I searched for the pressure that gives PdTe2 (CdI2 type) a mean nearest-neighbour distance of 2.701 Å, accepting a deviation of 0.002 Å. All runs used SCAN with VASP 6.6.1. The available settings are limited to 0, 1.5, 3 and 6 GPa, so the answer has to be taken from among these.

At 6 GPa, the calculation gives 2.665 Å. At this point the result is too low. It is known that pressure usually brings the atoms closer together, so the search moves to 1.5 GPa. This gives 2.691 Å. A straight line through the last two runs reaches the target at about -0.2 GPa. The nearest available setting is 0 GPa, which gave 2.700 Å. This agrees with 2.701 Å within the tolerance, so no further runs are needed.

The full set of runs, in the order in which they were carried out, is given below.

| pressure (GPa) | mean nearest-neighbour distance (Å) |
|---|---|
| 6 | 2.665 |
| 1.5 | 2.691 |
| 0 | 2.700 |